# Search over pressure for a target volume per atom in BaO2 (I4/mmm)

Calculations with PBEsol in VASP were used to establish at which pressure the volume per atom of BaO2 (I4/mmm) comes to 14.9 Å³, with a tolerance of 0.1 Å³. No settings other than 0, 2.5, 5, 7.5 and 10 GPa are accessible in the calculations.

The first run, at 2.5 GPa, gave 15.6 Å³. As the result is too high and pressure lowers the volume per atom, the search was moved accordingly. With 5 GPa, 15.2 Å³ was obtained. Joining the last two results by a straight line puts the target at roughly 6.9 GPa. At 7.5 GPa, the nearest available setting, the result was 14.8 Å³. The target of 14.9 Å³ is thereby met within the tolerance, and the search was stopped.

The sequence of runs is reproduced in the table that follows.

| pressure (GPa) | volume per atom (Å³) |
|---|---|
| 2.5 | 15.6 |
| 5 | 15.2 |
| 7.5 | 14.8 |